The task is to find, among 8 crystals that contain nitrogen, a crystal with a mean nearest-neighbour distance of 1.931 Å, give or take 0.030 Å. We compute the candidates one by one with PBE+D3 in SIESTA. Each candidate's mean atomic mass is given here:

\begin{tabular}{lrr}
\hline
candidate & structure & mean atomic mass (u) \\
\hline
LiH2N & P4\_2/ncm & 5.7 \\
AlBAsN & P-6m2 & 31.7 \\
B2PN & Amm2 & 16.7 \\
Ba2H3Se6N & P-62m & 63.8 \\
BaSrH3NO6 & P-6 & 28.2 \\
LiNO3 & R3m & 13.8 \\
Al2PN & R3m & 24.7 \\
CuH4C5SN3 & P2\_1 & 14.4 \\
\hline
\end{tabular}

Earlier results show a trend for crystals that contain nitrogen. A higher mean atomic mass usually comes with a larger mean nearest-neighbour distance. We choose candidates with this in mind.

The search begins with BaSrH3NO6. The result is 1.370 Å.

Below target. Ba2H3Se6N has a higher mean atomic mass, 63.8 u, and gives 1.942 Å.

This is the crystal we wanted. We stop here.